Using SevenNet with SevenNet-l3i5+D3(BJ), the mean nearest-neighbour distance is calculated for candidates from 13 crystals that contain rubidium, one at a time, until one reaches 2.645 Å within 0.030 Å. The candidates, with their previously known mean atomic masses, are these:

```
candidate    structure  mean atomic mass (u)
RbHf2AlS4O2       Cmmm                  63.0
Rb3W2Cl9      P6_3/mmc                  67.4
Rb2S3           Cmc2_1                  53.4
CsRbSnF6         P-3m1                  50.1
RbScO2            R-3m                  40.6
RbLaO2            R-3m                  64.1
Rb2PdCl6         Fm-3m                  54.5
CsRbSnF6          P3m1                  50.1
CsRbNaScF6       F-43m                  40.0
Rb2PdF6          Fm-3m                  43.5
CsRbClF           P4mm                  68.2
RbYO2             R-3m                  51.6
CsRbCl2         P4/mmm                  72.3
```

Previous results show a tendency, within crystals that contain rubidium, for a higher mean atomic mass to go with a larger mean nearest-neighbour distance. This informs the order in which candidates are examined.

The first candidate is RbYO2, whose mean nearest-neighbour distance comes out at 2.469 Å. Since the result is below the target, Rb2PdCl6 is chosen next for its higher mean atomic mass of 54.5 u. Its result is 2.602 Å. This is too low, so a crystal with a higher mean atomic mass comes next: RbHf2AlS4O2, whose mean atomic mass is 63.0 u. It gives 2.248 Å. The rule of thumb fails for RbHf2AlS4O2, whose result lies further from the target, so the mean atomic mass cannot be all that matters. The search continues from here. With the value below the target, a candidate with a higher mean atomic mass is needed, and CsRbCl2 (72.3 u) gives 3.503 Å. A straight line through the two most recent results gives an estimated mean atomic mass of 65.9 u for the target. Rb3W2Cl9, whose mean atomic mass of 67.4 u is the nearest available, gives 2.638 Å. With this the search is complete after five runs: this is the crystal required.